Search over strain along [0001] under uniaxial stress for a chosen volume per atom of Zn5Se2S3 (R3m)

The aim is to find the strain along [0001] under uniaxial stress that brings the volume per atom of Zn5Se2S3 (R3m) to 20.35 Å³, with a tolerance of 0.02 Å³. Runs were done with PBEsol in VASP 6.6.1. The available settings are limited to -2.25, -1.5, -0.75 and 0 %.

The initial run was done at 0 % and yields 20.47 Å³. The value so far is too high. Since stretching a crystal usually gives it more volume, the next run uses -1.5 %, which gives 20.32 Å³. The results at -1.5 % and 0 % bracket the target. A run at -0.75 %, between the two, yields 20.40 Å³. No available setting reaches the target of 20.35 Å³ within tolerance. It is bracketed by the neighbouring settings -1.5 % and -0.75 %, of which -1.5 % is closer, with 20.32 Å³. From a straight line between the two results, the target would be met at about -1.22 %.